## Finding the pressure that gives ZnCdSeS (P3m1) the wanted maximum zone-centre phonon frequency without LO shift

The aim here is to find the pressure at which the maximum zone-centre phonon frequency without LO shift of ZnCdSeS (P3m1) reaches 293.2 cm⁻¹, within 2.0 cm⁻¹. The calculations use PBEsol in GPAW 26.7.0. Calculations were possible only at 0, 2, 4 and 6 GPa.

The first run, at 4 GPa, gives 303.5 cm⁻¹. Since the value is too high and one run leaves the direction open, we add a run at 2 GPa, giving 291.8 cm⁻¹. That is close enough to the target of 293.2 cm⁻¹, and the search stops after two runs.